Sequential LDA calculations in VASP 6.6.1 are used to identify, among 11 crystals of four elements, a crystal with an electronic permittivity of 3.2 within 0.2. Previously calculated minimum direct gaps for all candidates are as follows.

```
candidate           minimum direct gap (eV)
Sc2TiSiO7 (Cm)                         4.21
SrTi2PbO6 (Fm-3m)                      1.91
CaMgSi2O6 (C2/c)                       5.25
TaAlSi2O8 (I-4m2)                      4.38
KTlH4N2 (Pm)                           1.40
Li2ZrMoO6 (R-3)                        2.37
CaCdSi2O6 (C2/c)                       3.89
Ba2CaMoO6 (I4/m)                       2.30
BaSn2PbO6 (P4/mmm)                     2.09
ScTaPb2O6 (P4/mmm)                     1.88
Sc2AlGaO6 (P-6m2)                      3.52
```

Candidates are ordered using a trend found earlier for crystals of four elements, in which a larger minimum direct gap mostly goes with a lower electronic permittivity.

The search starts with SrTi2PbO6: 7.5.

This is above the target, so the next candidate has a larger minimum direct gap: CaMgSi2O6, with a minimum direct gap of 5.25 eV. It gives 3.1.

This crystal is therefore identified as the one sought, and no further candidates are examined.